Ti4CN3 (Pmmm): setting the mean nearest-neighbour distance by biaxial strain in the (010) plane

The aim is to find the biaxial strain in the (010) plane at which the mean nearest-neighbour distance of Ti4CN3 (Pmmm) reaches 2.076 Å, to within 0.003 Å. Calculations with LDA in VASP 6.6.1 are used for this. The choice of setting is confined to -3, -2, -1 and 0 %.

At 0 %, the first result is 2.093 Å. Current value: too high. As stretching a crystal usually moves its atoms apart, the search turns to −2 %, which returns 2.057 Å.

Drawing a straight line through the last two results gives about −0.9 %, so the next run is at −1 %, the nearest setting. It gives 2.077 Å. That is close enough to 2.076 Å, and the search finishes here.